Which of 10 crystals of space group P4/mmm has a longitudinal speed of sound of 5.08 km/s, within 0.08 km/s? To find out, the longitudinal speed of sound is calculated with PET-OMat-S in UPET, one candidate at a time. Each candidate's volume per atom has been calculated before. The values are as follows.

\begin{tabular}{lr}
\hline
candidate & volume per atom (Å³) \\
\hline
Al6CoPtIr4 & 13.6 \\
HfCo2Si & 12.9 \\
TiVCo4Sn2 & 13.9 \\
HfZnPd6 & 15.6 \\
In2AgSn & 24.8 \\
Al3Ni12Hg & 11.7 \\
Li5MoP2N & 12.5 \\
AlCu2Mo & 13.3 \\
AlPbAsSe & 24.5 \\
InAuPd2 & 17.1 \\
\hline
\end{tabular}

Among crystals of space group P4/mmm, a larger volume per atom has mostly gone with a lower longitudinal speed of sound in earlier results, and the search uses this to pick candidates.

1. Calculated first, InAuPd2 yields a longitudinal speed of sound of 3.96 km/s.
2. The value falls short, which calls for a smaller volume per atom. Next comes HfCo2Si, with 12.9 Å³, and it yields 5.09 km/s.

That matches the target of 5.08 km/s within the tolerance, so the search ends with this crystal.